# Choosing the thickness of a hydrogen-capped film with (110) faces that gives SiSn (zinc blende) a wanted minimum direct gap

The question is at which thickness of a hydrogen-capped film with (110) faces the minimum direct gap of SiSn (zinc blende) reaches 1.9 eV, within 0.1 eV. Calculations with PBEsol in GPAW answer it. The structures used here were not relaxed with the same method. Their relaxation had been done with PBE. We can run calculations at the following settings only: 4.3, 6.4, 8.6 and 10.7 Å.

The first run is at 6.4 Å. It gives 1.4 eV. This is too low. With one run, the right direction is unknown. The second run uses 8.6 Å. Its result is 1.2 eV.

The value moved away from the target. We therefore try 4.3 Å, in the opposite direction. This gives 1.9 eV. The target of 1.9 eV is met at 4.3 Å, with 1.9 eV.